The biaxial strain in the (0001) plane that gives MgGeN2 (R3m) a chosen mean nearest-neighbour distance

At which biaxial strain in the (0001) plane does the mean nearest-neighbour distance of MgGeN2 (R3m) reach 1.909 Å? A deviation of 0.002 Å is allowed. The runs use PBE in Quantum ESPRESSO 7.5. The settings at which a calculation may be performed are restricted to -2, -1, 0, +1 and +2 %.

The first result is 1.878 Å. It comes from the run at -2 %. So far the result was too low. It is known that stretching a crystal usually moves its atoms apart. That pointed to 0 % as the next setting. The run gave 1.893 Å. Draw a straight line through the last two results. It meets the target near +2.1 %. The closest setting is +2 %, which gives 1.910 Å. The value is close enough to the target. No further runs are needed.